Among 9 crystals that contain arsenic, a crystal with a band gap of 0.320 eV, within 0.040 eV, is sought. The candidates are calculated individually with PW91 in GPAW. All calculations start from geometries previously relaxed with PBEsol.

The mean atomic mass of each candidate is already known and is listed below.

```
candidate,structure,mean atomic mass (u)
Y2AsPSe8,I-4m2,76.29
NbAsO4,Cmmm,38.64
ZnCdAsI,R3m,94.90
AlGaInAs3,Imm2,72.72
Al2GaInSbAs3,Amm2,73.13
GaInAsP,Pm,72.61
Li2TaAsO6,R-3,36.57
Ga2AsN,Pm,57.09
Al5SbAs3P,Cm,51.24
```

For crystals that contain arsenic, previous results indicate that the band gap is mostly smaller where the mean atomic mass is higher. The choice of candidates is guided accordingly. Y2AsPSe8 is calculated first. Its band gap is 0.000 eV. The result is too low, so a crystal with a lower mean atomic mass is taken next: GaInAsP, with a mean atomic mass of 72.61 u. It gives 0.307 eV. Since the value is sufficiently close to the target of 0.320 eV, this is the crystal that was being looked for. The search required two runs.